### A crystal with a target electron affinity among single layers that contain oxygen

To find which of 9 single layers that contain oxygen reaches an electron affinity of 5.1 eV (within 0.1 eV), I ran LDA in GPAW on one candidate after another. Before these calculations, the geometries had already been relaxed with rev-vdW-DF2.

For each candidate, the band gap is known from earlier calculations and is shown below.

```
candidate  band gap (eV)
BiIO                1.42
TiGeO3              1.80
GeSiO3              4.22
SnO                 2.48
PbHClO              3.21
GeSnO2              1.66
MoBr2O2             0.92
Sn2PbO3             2.57
WO2                 1.39
```

In earlier results for single layers that contain oxygen, the ones with a larger band gap mostly had a smaller electron affinity, which is what I used here. The first run, on MoBr2O2, gives 5.9 eV. With the value too high, the next candidate is BiIO, with a larger band gap (1.42 eV). It yields 5.1 eV. That matches 5.1 eV, so this is the crystal I was after, found in two runs.